There are 13 crystals of space group I-4 that contain oxygen to choose from, and the goal is a band gap of 6.18 eV within 0.10 eV. Candidates are calculated in turn with HSE06@PBE in GPAW. The crystal structures were relaxed with PBE beforehand, and these calculations use those geometries. For each candidate the mean atomic mass is already available, as listed here.

```
candidate   mean atomic mass (u)
InAgW2O8                    59.9
ZrHfSi2O8                   37.8
NaLiB2O4                    14.4
Zr2HfSiO8                   43.1
ZrHfSiGeO8                  41.5
BaSrZrSnO6                  53.1
AlPO4                       20.3
ZrHfSn2O8                   52.9
SnCO4                       32.5
LuTaSi2O8                   45.0
SrCaW2O8                    51.9
Al4As3PO16                  25.8
ZrHfGe2O8                   45.2
```

For crystals of space group I-4 that contain oxygen, earlier results link a higher mean atomic mass to a smaller band gap in most cases. This is used to pick the next candidate.

First up is ZrHfSi2O8. Its band gap comes out at 6.39 eV.

The last result lies above the target. Going to a higher mean atomic mass, the choice is ZrHfSiGeO8 with 41.5 u, giving 6.12 eV.

With this result inside the tolerance, the search is complete after two runs.